## Finding the right strain along [010] under uniaxial stress for a chosen band gap in Si7Ge4Sn (Cm)

We set out to find which strain along [010] under uniaxial stress gives Si7Ge4Sn (Cm) a band gap of 0.82 eV, within 0.01 eV, by calculating with mBJ in VASP. Before any of these values were calculated, the structures were relaxed using r2SCAN. The choice is limited, as the calculations can be carried out only at 0, +0.75, +1.5 and +2.25 %.

Starting at +2.25 %, we obtain 0.85 eV. The search began at an extreme setting, and the result came out too high. That leaves settings on one side only. Trying +1.5 % next gives 0.82 eV. This falls within the tolerance of the target, and the search ends after two runs.